Among 10 crystals of two elements, one with a c-axis phonon-limited resistivity at 300 K of 49 μΩ cm is sought. The tolerance is 1 μΩ cm. Calculations use PBEsol in the unnamed code and cover one candidate per run. For each candidate, the Drude plasma energy was calculated earlier. The table below collects these values.

```
candidate  structure  Drude plasma energy (eV)
ZrGa3         I4/mmm                       5.1
MoSi2         I4/mmm                       2.4
Nb2P3          P-6m2                       3.1
AlCu         WC type                       6.2
TiCu2         P6/mmm                       5.1
NbMo2          P-3m1                       8.2
Ru3Mo          P-6m2                       7.1
Ti2C            R-3m                       3.7
PtSn       NiAs type                       7.3
InAu3         I4/mmm                       7.6
```

Among crystals of two elements, a higher Drude plasma energy mostly goes with a lower c-axis phonon-limited resistivity at 300 K. Earlier results show this. The search uses it as a guide.

The first candidate is TiCu2. Its c-axis phonon-limited resistivity at 300 K comes out as 16 μΩ cm. The last result is too low. A crystal with a lower Drude plasma energy is next. This is Nb2P3, with a Drude plasma energy of 3.1 eV. It gives 49 μΩ cm. This crystal is the one sought. The search ends after two runs.